Search among crystals that contain chlorine by shear modulus

Among 11 crystals that contain chlorine, a crystal with a shear modulus of 12 GPa within 1 GPa is sought. The shear modulus is calculated for one candidate at a time, with PBEsol in the unnamed plane-wave code.

Listed below is the volume per atom of every candidate, as known from earlier calculations.

| candidate | volume per atom (Å³) |
|---|---|
| LiScNCl (R3m) | 13.8 |
| PdPtCl4 (Pc) | 24.2 |
| ScBr2Cl (Pm) | 31.1 |
| Ca4Cl5F3 (Pm) | 19.2 |
| Cs4BrCl3 (Im-3m) | 34.9 |
| K5NaMnCl8 (Immm) | 29.7 |
| Cs3Rb3IBr2Cl3 (Cmm2) | 35.0 |
| K4IBr2Cl (I4/mmm) | 31.5 |
| CaCl2 (Pnnm) | 27.3 |
| Na2Ag3Cl5 (C2/m) | 20.8 |
| MgZr2P3Cl (P4/mmm) | 20.0 |

For crystals that contain chlorine, earlier results indicate that the shear modulus is mostly lower where the volume per atom is larger. Candidates are chosen accordingly.

The search starts with Cs4BrCl3, which gives 10 GPa. As the last value lies below the target, K4IBr2Cl, with a smaller volume per atom of 31.5 Å³, follows. It yields 9 GPa. A step away from the target is seen for K4IBr2Cl, against the rule of thumb. The volume per atom is thus not all that matters. The search is resumed. With the result too low, K5NaMnCl8 is calculated next, as its volume per atom of 29.7 Å³ is smaller. The value obtained is 10 GPa. A straight line through the last two results puts the target at a volume per atom of about 26.1 Å³. Of the remaining candidates, CaCl2 comes nearest (27.3 Å³) and gives 12 GPa. This crystal is therefore the one sought, and the search ends after four runs.